We look for a crystal among 14 crystals that contain bismuth with a bulk modulus of 33.05 GPa. A result within 3.00 GPa counts. Each candidate is calculated on its own with MACE-MPA-0 in MACE.

Earlier calculations give the formation energy for each candidate. They are listed in the table below.

```
candidate      structure  formation energy (eV/atom)
Al2AuBi2            C2/c                       -0.05
Mn4Bi3As           P-6m2                        0.10
LiCuBi2O6            R32                       -1.13
NaSn2BiO6             R3                       -1.69
Ga12BiSb4AsP6         Cm                       -0.22
CuAuSnBi            P2/m                       -0.05
Mn3Cr3Bi2          P-6m2                        0.40
Zn4Bi3Sb           P-6m2                        0.09
K2NbBiO6              R3                       -1.94
LiAgBi2O6            R32                       -1.02
Ba2TaBiO6           C2/m                       -2.70
NaLuBiI           P4/mmm                       -0.86
Ba3LaBi2            Immm                       -0.74
AlGaBi2O6             R3                       -1.94
```

The choice was guided by earlier results for crystals that contain bismuth. In that group, those with a higher formation energy mostly have a lower bulk modulus. First we calculate Ba3LaBi2. It gives 23.06 GPa. That value is too low. We move to a lower formation energy and take LiCuBi2O6, whose formation energy is -1.13 eV/atom. The result is 80.39 GPa. We draw a straight line through the last two results. It meets the target at a formation energy of about -0.81 eV/atom. The nearest remaining crystal is NaLuBiI (-0.86 eV/atom). Its result is 35.03 GPa. That matches the target of 33.05 GPa within the tolerance. The search ends with this crystal.